The change in volume per atom of Hf2Pb2N3F3 (Pmmm) is to be brought to -3.10 %, within 0.30 %, by varying the pressure. Each run is a PBE calculation in SIESTA. Only the settings 4, 8, 12 and 16 GPa are available for runs.

A first run at 16 GPa yields -9.70 %. An extreme setting was tried first, and its value is too low. The search therefore moves to the remaining side, starting with 12 GPa, which yields -7.67 %. The last two runs give a linear estimate of about 3.0 GPa. At 4 GPa, the nearest available setting, the result is -2.93 %. That is within the tolerance. The search stops here, after three runs.